### Finding the share of Ge replaced by Sn that gives Fe2SiGe (P-6m2) a target density of states near the Fermi level

The aim of this search is to find the share of Ge replaced by Sn at which the density of states near the Fermi level of Fe2SiGe (P-6m2) reaches 0.86 states/eV per atom, within 0.01 states/eV per atom. Each run is a WC calculation in GPAW. The crystal structures used here were relaxed beforehand with PBEsol. No run can be made at settings other than 0, 33.3, 66.7 and 100 %.

Starting at 0 %, the calculation returns 0.80 states/eV per atom.

With the first run at the edge of the available settings already too low, the search can only continue in one direction. It proceeds to 33.3 %, where the result is 0.86 states/eV per atom.

This result is within the tolerance, so the search ends here.